Among 10 single layers, we want one whose electron affinity is 5.191 eV, within 0.070 eV. The electron affinity comes from r2SCAN+rVV10 calculations in the unnamed plane-wave code, one crystal at a time. The structures used here come from an earlier relaxation with PBE+D3(BJ), which is another method.

Earlier calculations give the band gap of each candidate. The table lists them.

| candidate | band gap (eV) |
|---|---|
| InSe | 2.0 |
| TaNbWS6 | 0.2 |
| HfPt2S6 | 1.5 |
| Ga3SeS2 | 2.7 |
| NiPS3 | 0.8 |
| As2O3 | 4.7 |
| Re3Se4Cl | 1.3 |
| Ga3Te2Se | 1.9 |
| BiSbTe2Se | 1.1 |
| MnBi2Te4 | 1.0 |

Earlier results for single layers show a pattern. Those with a larger band gap mostly have a smaller electron affinity. This guides our choice. For Re3Se4Cl, the first candidate, the electron affinity is 5.293 eV. The result is too high, so we go to a larger band gap. The next candidate is Ga3Te2Se (band gap 1.9 eV). We get 3.478 eV. This falls short. We try HfPt2S6, with a smaller band gap of 1.5 eV. It gives 4.865 eV. We made three runs toward the target of 5.191 eV. None of them found the wanted crystal. By the search rule and these results, its band gap should be between 1.3 eV and 1.5 eV. There is no untried candidate in this range. The closest was Re3Se4Cl, with 5.293 eV.